We seek the share of Al replaced by Zn that brings the lattice parameter a of Mg5Al3 (Amm2) to 4.84 Å. The tolerance is 0.01 Å. Calculations use SevenNet-l3i5 in SevenNet. Calculations are available only at 0, 33.3, 66.7 and 100 %.

Run one uses 100 % and gives 4.76 Å. The search began at an end of the available settings. That result falls short of the target. The next candidate is 33.3 %, on the only side left. It yields 4.84 Å. This is within the tolerance of the target, so the search stops.